A search was made for the thickness of a film with (110) faces that brought the mean nearest-neighbour distance of ZnSiP2 (I-42d) to 2.1894 Å, within 0.0030 Å, using calculations with r2SCAN in VASP. Runs were possible only at the following settings: 3.8, 5.7, 7.6 and 9.5 Å.

The initial setting was 9.5 Å, for which 2.2449 Å was obtained. Because the opening run sat at an extreme of the range and its result exceeded the target, the search continued from the one side left open. Setting 7.6 Å was tried next and yielded 2.2361 Å. Continuing in the same direction, the next calculation was carried out at 3.8 Å and gave 2.1896 Å. As this was within the tolerance, the search stopped at that point.

The table below lists each of these runs in the order in which it was performed.

```
thickness (Å)  mean nearest-neighbour distance (Å)
9.5                                         2.2449
7.6                                         2.2361
3.8                                         2.1896
```